Which biaxial strain in the (0001) plane gives MgZnSe2 (P3m1) a minimum direct gap of 2.31 eV, within 0.01 eV? Runs with r2SCAN in GPAW settle this. All structures were first relaxed using PBEsol. Restrict the search to -1.6, -0.8, 0, +0.8 and +1.6 %, since these are the only settings at which runs can be carried out.

We start at 0 % and obtain 2.27 eV.

This is too low, and one run does not show which way to go, so a second run is made at -1.6 %. It gives 2.33 eV.

Linearly, the target would lie at about -1.07 %. The closest setting available is -0.8 %. It gives 2.31 eV.

The result agrees with the target of 2.31 eV within the tolerance, so no further runs are needed.